**Locating a chosen band gap within crystals of space group Cm**

To find which of 14 crystals of space group Cm has a band gap of 0.356 eV within 0.060 eV, I calculated the candidates one by one with PBE in Quantum ESPRESSO. Each candidate's mean atomic mass is known in advance, as shown in the table below.

| candidate | mean atomic mass (u) |
|---|---|
| Ga5As2PN2 | 56 |
| YAlGaN3 | 38 |
| Ga2In4As3P3 | 76 |
| B4PN3 | 15 |
| Ti3Mo3Si5 | 52 |
| Al2Ga2InP5 | 46 |
| Si4GeSn3 | 68 |
| Al8GaInP10 | 36 |
| Si7Ge4Sn3 | 60 |
| CdSn5O6 | 67 |
| Al2GaIn2N5 | 42 |
| Ga2In3BN6 | 48 |
| Y2In3BP6 | 60 |
| Ta5WN3 | 126 |

To choose among the candidates, I relied on earlier results for crystals of space group Cm: in these, the band gap is mostly smaller where the mean atomic mass is higher.

For the first candidate, Ga5As2PN2, the calculation gives 0.000 eV. Since the result falls short of the target, the next candidate has a lower mean atomic mass. I took Al2Ga2InP5 (46 u) and obtained 1.583 eV. From a linear estimate based on the last two results, the target corresponds to a mean atomic mass near 54 u. The closest remaining candidate is Ti3Mo3Si5, with 52 u. Its result is 0.000 eV. To raise the result, I turned to Ga2In3BN6, which has a lower mean atomic mass of 48 u. Its result is 0.391 eV. That is within the tolerance of the target, and I stopped the search at this crystal.